This workflow searches for the pressure that brings the density of Si2GeC (P-6m2) to 3.07 g/cm³ (tolerance 0.06 g/cm³). Each run is a rev-vdW-DF2 calculation in Quantum ESPRESSO 7.5. Runs are possible at 0, 2, 4 and 8 GPa and at no other setting.

The first run, at 8 GPa, gives 4.06 g/cm³. Because pressure raises the density and the current value is too high, the workflow selects 4 GPa as the next setting. It returns 3.92 g/cm³. Since the value has moved towards the target but not reached it, 2 GPa is tried next, with a result of 3.11 g/cm³. As this falls within the tolerance, the search is complete after three runs.